Selecting one of the crystals that contain titanium by its formation energy

Target: a formation energy of −0.90 eV/atom ± 0.10 eV/atom. Candidates: 13 crystals that contain titanium. Method: PBEsol, Quantum ESPRESSO 7.5, one candidate per run. For each candidate, the mean nearest-neighbour distance is already available from previous calculations, as follows.

<table>
<tr><th>candidate</th><th>mean nearest-neighbour distance (Å)</th></tr>
<tr><td>ZrTiO4 (P-4m2)</td><td>1.983</td></tr>
<tr><td>HfTi2VSi4Ge4 (C222)</td><td>2.551</td></tr>
<tr><td>Ti3Nb2N5 (R-3m)</td><td>2.128</td></tr>
<tr><td>TiZn2Pt (Heusler)</td><td>2.631</td></tr>
<tr><td>HfTi3C4 (P4/mmm)</td><td>2.137</td></tr>
<tr><td>TiAl2Mo (Amm2)</td><td>2.718</td></tr>
<tr><td>TiSnO4 (Cmmm)</td><td>1.979</td></tr>
<tr><td>TiTaW2 (P4mm)</td><td>2.731</td></tr>
<tr><td>Hf3TiB4 (Cmmm)</td><td>2.330</td></tr>
<tr><td>TiMnO3 (R3c)</td><td>1.909</td></tr>
<tr><td>NaLaTi2O6 (Fm-3m)</td><td>2.090</td></tr>
<tr><td>ZrTi4N5 (Immm)</td><td>2.109</td></tr>
<tr><td>TiAlO3 (R3c)</td><td>1.900</td></tr>
</table>

The choice is guided by earlier results for crystals that contain titanium: in most of them, a larger mean nearest-neighbour distance is accompanied by a higher formation energy.

The search starts with TiAl2Mo, which gives −0.25 eV/atom. Since the value lies above the target, HfTi2VSi4Ge4 is chosen for its smaller mean nearest-neighbour distance of 2.551 Å. Its result is −0.51 eV/atom. Estimate (straight line through the last two results): mean nearest-neighbour distance about 2.301 Å. Nearest remaining: Hf3TiB4 (2.330 Å). Result: −0.38 eV/atom. Hf3TiB4 does not follow the working rule: its result lies further from the target. The mean nearest-neighbour distance cannot be the whole story, so the search proceeds. Since the value lies above the target, HfTi3C4 is chosen for its smaller mean nearest-neighbour distance of 2.137 Å. Its result is −0.90 eV/atom. This crystal meets the target of −0.90 eV/atom, which concludes the search after four runs.